In search of the right biaxial strain in the (001) plane: the volume per atom of EuH2 (Pnma)

Using PBEsol in VASP, I looked for the biaxial strain in the (001) plane at which the volume per atom of EuH2 (Pnma) equals 12.614 Å³ to within 0.020 Å³. The settings available to me were limited to -1.5, -0.75, 0, +0.75 and +1.5 %.

At −1.5 %, the result is 12.128 Å³. So far the value was too low. It is well established that stretching a crystal usually gives it more volume, so the next setting to try was 0 %, and it gave 12.377 Å³. Fitting a straight line to the last two runs points to about +1.43 %. The nearest setting, +1.5 %, gives 12.620 Å³. That result lies within the tolerance, so three runs were all it took.